Worked example: choosing among crystals that contain oxygen by transverse speed of sound

Using SevenNet-0 calculations in SevenNet, one crystal at a time, we look among 10 crystals that contain oxygen for a transverse speed of sound of 3.14 km/s, within 0.06 km/s.

The mean atomic mass is already known for every candidate and is listed in the table below.

\begin{tabular}{lr}
\hline
candidate & mean atomic mass (u) \\
\hline
MgHfO3 (R-3) & 50 \\
Zr3HfO8 (P2) & 48 \\
CdSnO3 (R-3) & 56 \\
Sr4Bi2O (I4/mmm) & 112 \\
La2RuBiO6 (R3) & 68 \\
SrY2B2O7 (R32) & 33 \\
LiInSn2O6 (R3) & 46 \\
Hf2FeNiO6 (R3) & 57 \\
ZnCdGeSnO6 (R3) & 47 \\
ZrGe2SnO8 (Cmmm) & 40 \\
\hline
\end{tabular}

Earlier results for crystals that contain oxygen show that mean atomic mass and transverse speed of sound mostly move in opposite directions, so that a higher mean atomic mass tends to go with a smaller value of transverse speed of sound. We use this to guide the choice among the candidates.

We start with ZrGe2SnO8, for which the calculation gives 4.10 km/s. This is too high, so we turn to a crystal with a higher mean atomic mass: La2RuBiO6, whose mean atomic mass is 68 u. It gives 1.60 km/s. A linear estimate from the last two points places the target at a mean atomic mass of roughly 51 u. We therefore take MgHfO3 (50 u), the nearest of those left, and obtain 3.10 km/s. This crystal is therefore the one we were looking for.